# Determination of the biaxial strain in the (001) plane at which ScGe2SbTe2 (P4mm) attains a target density

The aim was to find the biaxial strain in the (001) plane for which the density of ScGe2SbTe2 (P4mm) equals 6.47 g/cm³ to within 0.01 g/cm³. To this end, PET-MAD-S 1.6 calculations were run with UPET 0.3.1. Runs are available at -1, -0.5, 0, +0.5 and +1 % only.

Initially, 0 % was used, and 6.52 g/cm³ was obtained. A value that is too high has been obtained up to this point. Since stretching a crystal usually lowers its density, the setting +1 % is selected next, and the result is 6.47 g/cm³. This lies within the tolerance, and the search is ended.